**A search over the pressure for a given minimum direct gap of TiSnPb2O6 (P4mm)**

We wanted to find the pressure at which the minimum direct gap of TiSnPb2O6 (P4mm) came to 2.003 eV, within 0.010 eV, and answered this with PBE calculations in GPAW. The structures used here had first been relaxed with a different method, PBEsol. Calculations were limited to the settings 0, 3, 6 and 12 GPa.

Starting at 0 GPa, we found 2.095 eV.

With the first run at the end of the available range and its result too high, every remaining candidate lay on one side. We took 3 GPa next and obtained 2.007 eV. With the result inside the tolerance around the target of 2.003 eV, the search finished after two runs.